We are given 10 crystals of space group Fmm2 that contain nitrogen and need one with a Young's modulus of 382.88 GPa, to within 10.00 GPa. Candidates are calculated one by one using PET-OMat-S in UPET 0.3.1. Before starting, we collect the volume per atom of each candidate from earlier calculations in a table.

| candidate | volume per atom (Å³) |
|---|---|
| Al2Ga2P3N | 17.9 |
| Ga3InAs2N2 | 18.3 |
| TaW7N8 | 10.4 |
| In8AsN7 | 17.4 |
| Cr2WMoN4 | 9.3 |
| Y2Sc4GaInN8 | 12.5 |
| TaV7N8 | 8.9 |
| Al2Ga2PN3 | 13.2 |
| Al2B2P3N | 13.6 |
| GaIn3As2N2 | 20.8 |

Among crystals of space group Fmm2 that contain nitrogen, earlier results show that the Young's modulus is mostly lower where the volume per atom is larger. This rule guides the search.

We begin with Al2B2P3N and obtain 205.48 GPa. As the value falls short of the target, the next candidate should have a smaller volume per atom. This is TaV7N8, at 8.9 Å³, which gives 602.66 GPa. From a linear estimate, the target corresponds to a volume per atom near 11.5 Å³. The closest remaining crystal is Y2Sc4GaInN8, at 12.5 Å³, and its result is 237.41 GPa. Drawing a straight line through the last two points suggests a volume per atom of roughly 11.1 Å³. We take TaW7N8, with 10.4 Å³, and obtain 381.31 GPa. Since this crystal meets the target, the search is complete after four runs.